We searched for the pressure that gave TiCu (WC type) a lattice parameter c of 4.503 Å, within 0.002 Å. The calculations used PBEsol in VASP. We could run the calculations at 0, 1.5, 3 and 4.5 GPa and at no other settings.

The search began at 0 GPa, which gave 4.527 Å. The current value was too high. The next step followed from the fact that pressure usually shortens the lattice parameters. We chose 1.5 GPa. It gave 4.515 Å. Fitting a straight line to the last two points gave about 3.0 GPa. At 3 GPa, the nearest available setting, the value was 4.503 Å. This was within the tolerance. The search stopped.